Using PBE in VASP 6.6.1, we look for the strain along [001] under uniaxial stress at which Si (I-43m) reaches a maximum zone-centre phonon frequency without LO shift of 502 cm⁻¹, allowing a deviation of 1 cm⁻¹. We cannot choose the setting freely, because runs are possible only at 0, +1.2, +2.4 and +3.6 %.

The search begins at 0 %, where the value is 512 cm⁻¹. Since the first run, made at the end of the range, gave a value that was too high, every setting that could lower it lies on the same side. We take +1.2 % next and find 508 cm⁻¹.

The change was in the right direction, yet too small. Going further, to +2.4 %, gives 503 cm⁻¹. This result is close enough to the target of 502 cm⁻¹, and the search stops after three runs.